The question is which of 13 crystals of three elements has a minimum direct gap of 1.76 eV, within 0.10 eV. The minimum direct gap is calculated with HSE06@PBE in GPAW 26.7.0, one candidate at a time. Geometries come from a separate, earlier relaxation with PBE+D3(BJ). The table gives the known mean atomic mass of every candidate.

\begin{tabular}{lr}
\hline
candidate & mean atomic mass (u) \\
\hline
MgSnO3 (P4mm) & 38.20 \\
InSbS3 (C2/m) & 66.55 \\
TaAsBr8 (P2/m) & 89.51 \\
SrHCl (P4/nmm) & 41.36 \\
Zr3SeS5 (P3m1) & 56.99 \\
AgNO2 (Imm2) & 38.47 \\
GaInS2 (P6\_3mc) & 62.17 \\
SnSb2O6 (R3) & 50.91 \\
As2Se2S (Cm) & 67.97 \\
MgSnO2 (P4/nmm) & 43.75 \\
AlB7N8 (Pmm2) & 13.42 \\
Hf3Se2S4 (C2/m) & 91.29 \\
BeBrCl (Ima2) & 41.46 \\
\hline
\end{tabular}

Among crystals of three elements, a higher mean atomic mass mostly goes with a smaller minimum direct gap, according to earlier results. The search uses this trend to pick the next candidate. First, As2Se2S is calculated, giving a minimum direct gap of 1.36 eV. The next candidate, GaInS2, has a lower mean atomic mass of 62.17 u, chosen because the last result was too low. Its result is 1.78 eV. This is the crystal sought, and the search ends.